# Screening crystals that contain silicon for a target density

This search covers 15 crystals that contain silicon. The target density is 6.19 g/cm³, within 0.10 g/cm³. Candidates are calculated one after the other with PBE in VASP 6.6.1.

The candidates, with their known mean atomic mass:

```
candidate   structure  mean atomic mass (u)
CoNiSi2Ge2     P4/mmm                    53
Si3C            P-4m2                    24
Ru2SiGe          P2_1                    76
CuAuSi4Sn4         C2                    85
CoNiSi4        P4/nmm                    38
SiGe             Pmma                    50
Ti3PdSi4           Pc                    45
TiSi3O8          C2/m                    22
MgSc2SiO6       P-6m2                    24
ZrSi2SnSO7         Cm                    34
FeRuSi4        P4/mmm                    45
Si9Ge7           P3m1                    48
NbCrSiC        P4/mmm                    46
HfTi2NiSi4         Pm                    56
CoPdRu2Si8       P4mm                    49
```

For crystals that contain silicon, earlier results link mean atomic mass and density. A higher mean atomic mass mostly comes with a higher density. The choice below follows this.

1. First candidate: NbCrSiC. Its density comes out at 5.93 g/cm³.
2. The result is too low. Next is a crystal with a higher mean atomic mass: CoPdRu2Si8, with 49 u. It gives 5.54 g/cm³.
3. This step went away from the target, although the rule of thumb said otherwise. So the mean atomic mass does not explain everything. CoPdRu2Si8 is set aside, and the search continues. Since the value is too low, the search moves to HfTi2NiSi4, whose mean atomic mass is higher at 56 u. Its result is 6.24 g/cm³.

This crystal meets the target. The search is complete.